# Which of the tin vacancies in crystals that contain oxygen meets a target defect formation energy?

This study searches 14 tin vacancies in crystals that contain oxygen for a defect formation energy of 11.8 eV within 0.3 eV. Each candidate is evaluated in turn with PET-OMat-S as implemented in UPET 0.3.1. The maximum shift of a host atom of each candidate, known from earlier calculations, is listed below.

```
candidate   crystal structure                                      defect  max. shift of a host atom (Å)
Cd2GeSnO6                  R3                Sn vacancy, cell of 39 atoms                          0.727
Si2SnO6                    C2                Sn vacancy, cell of 35 atoms                          0.353
SiGeSn2O8                 I-4  Sn vacancy (8-fold site), cell of 23 atoms                          0.388
SnO2                 P4_2/mnm                Sn vacancy, cell of 23 atoms                          0.097
Al2SnPbO6                  R3                Sn vacancy, cell of 39 atoms                          0.407
Ba3ZrSn2O9             P4/mmm                Sn vacancy, cell of 29 atoms                          0.121
BaSn2PbO6                Amm2                Sn vacancy, cell of 29 atoms                          0.845
GeSnO4                   Cmmm                Sn vacancy, cell of 23 atoms                          0.147
Zn2GeSnO6                  R3                Sn vacancy, cell of 39 atoms                          0.487
HfSnO4                   Cmmm                Sn vacancy, cell of 23 atoms                          0.513
LiSn2SbO6                  R3  Sn vacancy (site 2 of 2), cell of 29 atoms                          0.864
Mg2TiSnO6                  R3                Sn vacancy, cell of 39 atoms                          0.345
MgCdSn2O6                  R3  Sn vacancy (site 2 of 2), cell of 39 atoms                          0.484
RbKSn2O3                 R-3m                Sn vacancy, cell of 27 atoms                          0.618
```

Previous results for tin vacancies in crystals that contain oxygen reveal an inverse correlation: those with a larger maximum shift of a host atom mostly exhibit a lower defect formation energy. This informs the order of evaluation.

For the first candidate, the Sn vacancy in SiGeSn2O8, the calculated defect formation energy is 10.4 eV. As this falls short of the target, a crystal with a smaller maximum shift of a host atom is chosen next: the Sn vacancy in Mg2TiSnO6, with 0.345 Å, which gives 9.1 eV. The Sn vacancy in Mg2TiSnO6 does not follow the expected trend, as its result lies further from the target. Evidently the maximum shift of a host atom is not decisive on its own, and further candidates are calculated. Since the result lies below the target, the next candidate should have a smaller maximum shift of a host atom. The choice is the Sn vacancy in Ba3ZrSn2O9 (0.121 Å), giving 10.1 eV. With the value too low, a smaller maximum shift of a host atom is sought, and the Sn vacancy in SnO2 (0.097 Å) is selected. It returns 11.7 eV. The target is met by the Sn vacancy in SnO2, at 11.7 eV, after four runs.